Strain along [100] under uniaxial stress as a handle on the mean nearest-neighbour distance of LiPN2 (I-42d)

For LiPN2 (I-42d), we want the strain along [100] under uniaxial stress that gives a mean nearest-neighbour distance of 1.7487 Å within 0.0005 Å. Calculations with PBEsol in Quantum ESPRESSO settle this. Keep in mind that runs can be done only at -1, 0, +1 and +2 %.

Our first run is at 0 %. It yields 1.7522 Å.

The current result is too high. We know that stretching a crystal usually moves its atoms apart, so we move to −1 %, and the value there is 1.7485 Å. This is within the tolerance, so the search ends here.